Which of the crystals that contain titanium has the wanted shear modulus

We search 16 crystals that contain titanium for one with a shear modulus of 25.1 GPa, within 5.0 GPa. Each candidate is calculated separately with PET-OMat-S in UPET 0.3.1. For each candidate, the formation energy is known from earlier calculations:

```
candidate            formation energy (eV/atom)
Ti4NiPt3Si4 (P-43m)                      -0.895
Zr4TiN5 (C2/m)                           -1.779
TiNbAl6 (C2/m)                           -0.408
Zr2Ti2Si3Ge (Pm)                         -0.779
Ti3AlCu2 (P4/mmm)                        -0.181
Ti2CuRh (P4mm)                           -0.367
HfTiAl3C4 (P-6m2)                        -0.481
Ti2AlN (P6_3/mmc)                        -1.203
TiTaN2 (P-6m2)                           -1.442
Ti2InCN2 (Cm)                            -0.633
Ti5Nb2N7 (C2/m)                          -1.539
ZrTi2WSi4 (Pm)                           -0.595
HfTiB2 (P4/mmm)                          -0.339
Ti3NbCu2 (P4/mmm)                        -0.026
TiVMnCo (P4mm)                           -0.301
TiSn3S8 (R-3m)                           -0.563
```

We use a trend from earlier results for crystals that contain titanium: where the formation energy is higher, the shear modulus is mostly lower. We calculate ZrTi2WSi4 first and get 93.0 GPa. Since the result is too high, the next candidate has a higher formation energy: Ti3NbCu2, at -0.026 eV/atom, giving 22.9 GPa. The result meets the target of 25.1 GPa, so this is our crystal.